To find which of 10 crystals of two elements reaches a volume per atom of 10.1 Å³ within 0.5 Å³, calculations with revPBE+D3(BJ) in CP2K are made candidate by candidate. Listed below is the mean atomic mass of every candidate, which is known in advance.

\begin{tabular}{lr}
\hline
candidate & mean atomic mass (u) \\
\hline
MgF2 (fluorite) & 21 \\
LiBr (rock salt) & 43 \\
GaN (wurtzite) & 42 \\
Ga2O3 (R-3c) & 37 \\
CdO (wurtzite) & 64 \\
ZnSe (zinc blende) & 72 \\
AlAs (rock salt) & 51 \\
InSb (wurtzite) & 118 \\
ZnAg (CsCl type) & 87 \\
MgF2 (Imma) & 21 \\
\hline
\end{tabular}

The choice is guided by earlier results for crystals of two elements: in these, a higher mean atomic mass mostly comes with a larger volume per atom. First comes GaN, with a volume per atom of 11.6 Å³. That is too high, so a crystal with a lower mean atomic mass comes next: Ga2O3, whose mean atomic mass is 37 u. It gives 10.0 Å³. The crystal thus meets the target within the tolerance, and the search ended.